**Share of Si replaced by Ge as a route to a target density in Si (diamond)**

Calculations with PBEsol in the unnamed plane-wave code are used to find the share of Si replaced by Ge at which Si (diamond) has a density of 4.902 g/cm³. A deviation of up to 0.100 g/cm³ is accepted. Runs can only be done at 0, 25, 62.5, 87.5 and 100 %.

At 0 %, the first value is 2.326 g/cm³. An end setting was tried first, and the value it gave lies below the target. The remaining candidates are therefore all on one side. 25 % is next and yields 3.156 g/cm³. A straight line through the last two points crosses the target at about 78 %. Of the available settings, 87.5 % is nearest. It gives 4.967 g/cm³. This is within the tolerance, and the search ends after three runs.